**Finding the wanted ionisation energy among films with (11-20) faces**

Which of 10 films with (11-20) faces has an ionisation energy of 5.43 eV, to within 0.02 eV? I answer it with PBE+D3 in SIESTA, one candidate after another. The mean nearest-neighbour distance of each candidate is known from earlier calculations and appears in the table below.

| candidate | crystal structure | film | mean nearest-neighbour distance (Å) |
|---|---|---|---|
| ZnCdTeSe(11-20) | R3m | 6.4 Å | 2.5631 |
| CdHgSeS(11-20) | R3m | 8.5 Å | 2.5524 |
| CdHgTeS(11-20) | R3m | 8.7 Å | 2.6017 |
| MgZnSe2(11-20) | R3m | 4.1 Å | 2.4568 |
| GaAgBrN(11-20) | R3m | 6.7 Å | 2.1465 |
| BaAg2S2(11-20) | P-3m1 | 8.8 Å | 2.6635 |
| MgZnTe2(11-20) | P3m1 | 8.8 Å | 2.6837 |
| MgZn3CdSe5(11-20) | R3m | 4.1 Å | 2.4609 |
| ZnTe(11-20) | wurtzite | 8.7 Å | 2.6340 |
| Cd2PI(11-20) | R3m | 4.3 Å | 2.5843 |

The choice follows a trend from earlier results for films with (11-20) faces: a larger mean nearest-neighbour distance mostly comes with a lower ionisation energy. First comes CdHgSeS(11-20). Its ionisation energy is 5.76 eV. That is too high, so I take a crystal with a larger mean nearest-neighbour distance next: ZnTe(11-20), whose mean nearest-neighbour distance is 2.6340 Å. It gives 5.32 eV. Going by a straight line through the last two results, the target lies near a mean nearest-neighbour distance of 2.6136 Å. The closest remaining candidate is CdHgTeS(11-20), at 2.6017 Å, which gives 5.45 eV. This meets the target 5.43 eV within the tolerance, and the search ends with this crystal.